Objective: a mean nearest-neighbour distance of 1.9464 Å ± 0.0020 Å for ZnO (wurtzite), reached by adjusting the pressure. Method: PBEsol, run in VASP. The search is confined to 0, 2.5, 5 and 7.5 GPa, since runs are possible at these settings only.

At 0 GPa, the first calculation yields 1.9732 Å. The result so far is too high, and pressure usually brings the atoms closer together. On that basis the search continues with 5 GPa, which returns 1.9524 Å. Fitting a straight line to the last two results puts the target near 6.4 GPa. A run at 7.5 GPa, the nearest available setting, yields 1.9431 Å. Neither 5 GPa nor 7.5 GPa gives a result within tolerance, although the target of 1.9464 Å lies between them and no setting exists in between. The better of the two is 7.5 GPa, at 1.9431 Å. A linear estimate places the target at approximately 6.6 GPa.